Calculations with rev-vdW-DF2 in VASP are used, one candidate at a time, to find which of 12 crystals of two elements has a median optical transition energy of 4.641 eV to within 0.100 eV.

From earlier calculations, the minimum direct gap is available for every candidate. These values appear in the table that follows.

```
candidate         minimum direct gap (eV)
MoSe2 (P6_3/mmc)                    1.416
Se2C (Cmce)                         1.884
RuO4 (C2/c)                         2.394
SiS2 (CdI2 type)                    1.940
MoO3 (P2_1/m)                       2.636
CO2 (Cmce)                          6.868
GeH4 (C2/c)                         1.603
PbO (Pbcm)                          2.211
ZrS2 (CdI2 type)                    1.450
PbS (Cmcm)                          1.063
P2S3 (Pnma)                         0.888
WSe2 (P6_3/mmc)                     1.516
```

Within crystals of two elements, earlier results show that the median optical transition energy is mostly higher where the minimum direct gap is larger. This tendency guides the selection.

Starting with P2S3, the calculation gives 3.278 eV.

With the value too low, PbO follows, having a larger minimum direct gap of 2.211 eV. It gives 4.649 eV.

This crystal is therefore the one that was sought.